# The minimum direct gap of crystals that contain boron and the search for a wanted value

Which of 9 crystals that contain boron has a minimum direct gap of 1.72 eV, within 0.10 eV? Calculations with PBEsol in ABINIT answer this, one candidate at a time. The table below gives the formation energy of every candidate, taken from earlier calculations.

```json
[
  {"candidate": "AlGaB2N4 (Cm)", "formation energy (eV/atom)": -0.883},
  {"candidate": "AlB3P2N2 (P3m1)", "formation energy (eV/atom)": -0.516},
  {"candidate": "In2BP3 (Imm2)", "formation energy (eV/atom)": -0.071},
  {"candidate": "In2BAsP2 (Imm2)", "formation energy (eV/atom)": -0.063},
  {"candidate": "AlBN2 (Pmc2_1)", "formation energy (eV/atom)": -1.201},
  {"candidate": "ScAl4BN6 (P3m1)", "formation energy (eV/atom)": -1.290},
  {"candidate": "BC2N (Pmm2)", "formation energy (eV/atom)": -0.257},
  {"candidate": "CsMo2BO8 (P-3m1)", "formation energy (eV/atom)": -1.866},
  {"candidate": "ScBN2 (R3m)", "formation energy (eV/atom)": -0.813}
]
```

Earlier results for crystals that contain boron show that those with a higher formation energy mostly have a smaller minimum direct gap. This guides the choice among the candidates.

We begin with CsMo2BO8, for which the calculation gives 3.48 eV.

Since the result exceeds the target, we turn to a higher formation energy and take AlBN2, with −1.201 eV/atom, which gives 4.56 eV.

Contrary to the rule of thumb, AlBN2 takes the result further from the target, which shows that the formation energy is not the only factor at work. We continue the search all the same. To bring the result down, a crystal with a higher formation energy is chosen, namely In2BAsP2 at −0.063 eV/atom, and it yields 0.60 eV.

Taking the last two results as lying on a straight line, one expects the target near a formation energy of −0.385 eV/atom. We therefore calculate BC2N, whose formation energy of −0.257 eV/atom is the closest left, and obtain 1.77 eV.

This meets the target 1.72 eV within the tolerance, and the search among the crystals concludes after four runs.